The aim was a density of 7.511 g/cm³ for V3Ni2 (I4/mmm), to within 0.007 g/cm³, by adjusting the strain along [001] under uniaxial stress. The calculations used r2SCAN in the unnamed plane-wave code. No settings other than -1, 0, +1 and +2 % can be used for the runs.

At 0 %, the calculation gives 7.526 g/cm³. Because stretching a crystal usually lowers its density, and the current value is too high, the appropriate next step is +2 %. The run there gives 7.459 g/cm³. Since the target is bracketed by 0 % and +2 %, I tried +1 %, which lies between them, and obtained 7.493 g/cm³. This concludes the search without success. The results for 0 % and +1 % lie on either side of the target of 7.511 g/cm³, and no setting exists between them, but both miss the tolerance. Closest is 0 %, which gives 7.526 g/cm³. Linear interpolation puts the target at approximately +0.5 %.